## Adjustment of uniaxial strain along x for a prescribed volume per atom of PbSe (rock salt)

For PbSe (rock salt), the uniaxial strain along x is to be found at which the volume per atom equals 29.75 Å³ to within 0.05 Å³. The question is answered by calculations with r2SCAN, using the unnamed plane-wave code. No settings other than -3.85, -1.19, 0, +1 and +1.42 % were considered in the calculations.

At -3.85 %, the first run yields 28.34 Å³. The next run used -1.19 %, which gave 29.12 Å³. This setting was chosen on the side indicated by physics, since stretching a crystal usually gives it more volume and the preceding value was too low. A straight line through the last two runs reaches the target at about +0.96 %. The nearest available setting is +1 %, which gives 29.77 Å³. This value lies within the tolerance, so the search was concluded after three runs.